We looked for the biaxial strain in the (001) plane that brings the band gap of GeSnO4 (Pnc2) to 1.93 eV, with a tolerance of 0.05 eV, using revTPSS in VASP. Before these calculations, the crystal structures had been relaxed with r2SCAN. Our choice was restricted to the settings we could actually run, which were -3, -1.5, 0, +1.5 and +3 %.

The run at 0 % comes out at 1.57 eV. Since this is too low and we do not yet know which way the value changes, we also ran +3 %, which gives 0.95 eV. A linear estimate based on the last two runs gives about −1.7 %. We ran −1.5 %, as close to that as possible, and obtained 1.82 eV. We moved in the right direction, just not far enough. Going on to −3 % gives 1.96 eV. We stopped here, since this result is within the tolerance. In total the search took four runs. If we interpolate between our runs, the value would be exactly 1.93 eV at roughly −2.68 %.